Here is how I searched 14 crystals that contain potassium for a band gap of 3.9 eV, within 0.2 eV. The runs used G0W0@PBE in VASP, one candidate at a time. The structures were relaxed first, with PBEsol. These calculations used them as they were.

For guidance I used the mean atomic mass, which is known for all of them:

```
candidate  structure  mean atomic mass (u)
KNa2AgO2        I4mm                 37.49
KCoO2           R-3m                 32.51
K2TaNbO6        Pmm2                 44.80
KLi2Sb       Heusler                 43.68
K3BrO          Pm-3m                 42.64
KNa2AlF6       Fm-3m                 22.60
KH         rock salt                 20.05
KLiTe         P4/nmm                 57.88
KSrIn3P4       P-43m                 66.12
KCl        CsCl type                 37.27
K2TeCl6        Fm-3m                 46.50
KNaTaNbO6      F-43m                 43.19
KLiSe         P4/nmm                 41.67
KAlAgF5         Pmmm                 33.62
```

Earlier results for crystals that contain potassium show that those with a higher mean atomic mass mostly have a smaller band gap. I used that to pick the next candidate. The first run was for KNa2AlF6. It gave a band gap of 9.4 eV. Too high. Next was K2TeCl6, with a higher mean atomic mass of 46.50 u. The result was 4.0 eV. This one fits, so I stopped here.